The question here is which of 12 crystals of the NiAs type has an elastic constant C12 of 122 GPa, to within 4 GPa. I calculated the elastic constant C12 of the candidates one after another with MACE-MPA-0, using MACE 0.3.16. From earlier calculations, I compiled the formation energy of all candidates, as listed below.

```
candidate  formation energy (eV/atom)
PtSb                          -0.4379
NbCu                           0.6017
FePd                           0.0178
NbPt                          -0.0919
NiS                           -0.2711
SmY                           -0.0082
NiSe                          -0.2378
PtBi                          -0.3018
CoCu                           0.1408
NiSb                          -0.2784
TiCu                           0.3343
NiTe                          -0.2040
```

I chose candidates using a trend seen in earlier results for crystals of the NiAs type: those with a higher formation energy mostly also have a higher elastic constant C12.

1. My first calculation was for SmY, giving 25 GPa.
2. The result lies below the target, which calls for a higher formation energy. I took NbCu, at 0.6017 eV/atom, and its calculation gave 206 GPa.
3. A straight line through the last two results puts the target at a formation energy of about 0.3187 eV/atom. Of the remaining candidates, TiCu comes closest, at 0.3343 eV/atom, and it gave 106 GPa.

The search did not yield a crystal with the target value of 122 GPa. From the trend in my results and the rule I followed, the formation energy of such a crystal should lie between 0.3343 eV/atom and 0.6017 eV/atom, but no candidate that I have not yet computed falls there. The closest was TiCu, with 106 GPa.